# On finding a specified elastic constant C12 among crystals that contain indium

This section searches 14 crystals that contain indium for an elastic constant C12 of 134 GPa within 4 GPa, calculating one candidate at a time with SevenNet-l3i5 in SevenNet. Values of the formation energy are available for every candidate from prior calculations. They are given in the table.

| candidate | structure | formation energy (eV/atom) |
|---|---|---|
| Zr3Ti3In2C2 | P-4m2 | -0.5761 |
| AlInBiP | P3m1 | -0.1010 |
| InTlSeS | R3m | -0.5206 |
| Y2ScInN4 | R-3m | -1.2828 |
| YInN2 | R-3m | -0.7706 |
| YScIn2N4 | I4/mmm | -0.7350 |
| In2Pd3PCl | R3m | -0.4913 |
| MgAlInO4 | R3m | -2.4018 |
| InCuSe2 | R-3m | -0.2708 |
| GaIn3Sb2As2 | R3m | -0.1610 |
| In2CO | R3m | -0.1794 |
| Lu2GaInO6 | R3 | -2.6347 |
| Ga2In2Sb3P | R3m | -0.1507 |
| ScZn4InO7 | P6_3/mmc | -1.8272 |

In earlier results for crystals that contain indium, the formation energy and the elastic constant C12 mostly move in opposite directions, a higher formation energy corresponding to a lower elastic constant C12. This trend directs the search.

The first calculation, for ScZn4InO7, yields an elastic constant C12 of 126 GPa.

This is too low, so a crystal with a lower formation energy is taken next: MgAlInO4, with a formation energy of -2.4018 eV/atom. It gives 116 GPa.

Against the expected tendency, MgAlInO4 lies further from the target than the previous candidate. The formation energy is thus not the only factor, and the search goes on. Being below the target, the result points to a crystal with a lower formation energy. For Lu2GaInO6, with -2.6347 eV/atom, the calculation gives 136 GPa.

With this result the search among the crystals is complete, after three runs.